Task: find the number of layers at which the minimum direct gap of BeSnS2 (Cm) reaches 2.149 eV, within 0.040 eV. Calculations with PBE+D3(BJ) in VASP 6.6.1 answer this. At 1, 2, 3 and 4 layers a run is possible, and at no other setting.

At 1 layer, the first result is 2.869 eV. Already at an end of the range, the first run gave a value that is too high. That leaves settings on one side only. Next is 3 layers, which gives 2.264 eV. Going the same way, the search continues at 4 layers. Result: 2.126 eV. That is within the tolerance of the target, so the search ends.

All runs described above are listed below in the order they were made.

| layers | minimum direct gap (eV) |
|---|---|
| 1 | 2.869 |
| 3 | 2.264 |
| 4 | 2.126 |